The question is which pressure brings the lattice parameter a of Ta3VSe10 (Amm2) to 8.64 Å, within 0.01 Å. Runs with r2SCAN in VASP are used to find it. The calculations are available only at the following settings: 0, 0.5, 1 and 1.5 GPa.

The search begins at 0 GPa, which gives 8.68 Å. The last result was too high. The correction follows from the fact that pressure usually shortens the lattice parameters. The next run was made at 0.5 GPa. This gave 8.63 Å. With this result, the target of 8.64 Å is met within the tolerance. The search is complete. The setting for exactly 8.64 Å, interpolated between the runs, is about 0.400 GPa.